For KTaO3 (cubic perovskite), the minimum direct gap should come to 4.208 eV, within 0.010 eV, and the task is to find the strain along [111] under uniaxial stress that does this. Calculations are made with HSE06@PBE in GPAW. The structures used here come from earlier relaxations with PBE. For reference, the settings that can be run are -4.5, -3, -1.5 and 0 %. Values in between cannot be computed directly.

I start at 0 %, which gives 4.471 eV. The starting point was the extreme setting, and the value it produced was too high. Because no setting lies further out, the remaining candidates are all on one side. Running −1.5 % gives 4.393 eV. A linear estimate from the last two points puts the target near −5.1 %. I run at −4.5 %, the closest setting, and get 4.203 eV. That is close enough to the target of 4.208 eV, and the search stops after three runs.